**Finding the pressure for a target volume per atom in YCu (CsCl type)**

Target: a volume per atom of 19.85 Å³ ± 0.05 Å³ for YCu (CsCl type), by adjusting the pressure. Calculations: PBEsol, GPAW. Runs are restricted to 0, 1, 2, 3 and 4 GPa, and no other settings can be requested.

The first run, at 0 GPa, gives 20.08 Å³.

The current result is too high, and pressure lowers the volume per atom. The search therefore moves to 1 GPa and obtains 19.84 Å³.

This is within the tolerance, so the search ends.

The runs suggest, by interpolation, that exactly 19.85 Å³ lies at about 0.96 GPa.